# Tuning the minimum direct gap of Si (I-43m) by varying the strain along [001] under uniaxial stress

The question is at which strain along [001] under uniaxial stress the minimum direct gap of Si (I-43m) reaches 1.095 eV, within 0.010 eV. I answered it with LDA calculations in GPAW 26.7.0. Only 0, +1.2, +2.4 and +3.6 % are available as settings for the runs.

I started at 0 %, which gives 1.317 eV.

The opening run was at the limit of the settings and gave too high a value. All other settings are therefore on the same side, and +1.2 % came next. It returned 1.255 eV.

The straight line through the two most recent points crosses the target at about +4.3 %. Running at +3.6 %, the nearest option, gives 1.101 eV.

The value is acceptably close to 1.095 eV, so no further runs are needed.